## Matching a required lattice parameter c of ZrSnSeS3 (P3m1) through the pressure

Using PBE+D3(BJ) in GPAW, we searched for the pressure at which the lattice parameter c of ZrSnSeS3 (P3m1) came to 11.436 Å, within 0.040 Å. For this question, the available settings were 0, 1.5, 3, 4.5 and 6 GPa, and each run used one of these values.

The first run, at 3 GPa, gave 11.248 Å.

At this point the value was too low. From physics, pressure usually shortens the lattice parameters. Following this, 0 GPa was run next and gave 11.750 Å.

A linear estimate based on the last two runs gave about 1.9 GPa. The run at the nearest available setting, 1.5 GPa, gave 11.446 Å.

Since this lay within the tolerance, no further runs were needed, and three runs had been made in total.